# Finding the biaxial strain in the (001) plane that gives Ga2SbAs (P-4m2) a target maximum zone-centre phonon frequency without LO shift

Here we search for the biaxial strain in the (001) plane that brings the maximum zone-centre phonon frequency without LO shift of Ga2SbAs (P-4m2) to 254.4 cm⁻¹ within 0.8 cm⁻¹, using LDA in VASP. Only -2.4, -1.2, 0, +1.2 and +2.4 % can be chosen as settings for a run.

The first run, at 0 %, gives 243.9 cm⁻¹.

Too low. With only one point we do not yet know which way to move, so we run at +2.4 % and get 238.5 cm⁻¹.

That moved us away from the target. The next run is at -2.4 %, on the other side, and gives 254.8 cm⁻¹.

The target is met at -2.4 %, where the result is 254.8 cm⁻¹. In all we needed three runs.